We calculate the effective hole mass of 11 crystals of two elements one by one with PBE in FLEUR MaX-R8.1 until one lands within 0.01 mₑ of 0.41 mₑ. The structures are relaxed with r2SCAN first and then used as they are. For each candidate, the band gap is known from earlier calculations and appears in the following table.

| candidate | band gap (eV) |
|---|---|
| AgI (zinc blende) | 1.340 |
| AlSb (zinc blende) | 1.241 |
| AlAs (wurtzite) | 1.721 |
| SrSe (rock salt) | 2.233 |
| RbBr (rock salt) | 4.285 |
| BAs (zinc blende) | 1.192 |
| AlP (zinc blende) | 1.596 |
| AlAs (zinc blende) | 1.457 |
| Li2Te (antifluorite) | 2.496 |
| GaAs (zinc blende) | 0.476 |
| BeTe (zinc blende) | 2.025 |

For crystals of two elements, earlier results link a larger band gap to a larger effective hole mass in most cases, and the search follows this trend.

The first candidate is GaAs, with an effective hole mass of 0.07 mₑ. The value undershoots, so we select AgI, whose band gap of 1.340 eV is larger. This gives 0.41 mₑ. This crystal meets the target of 0.41 mₑ, so the search ends after two runs.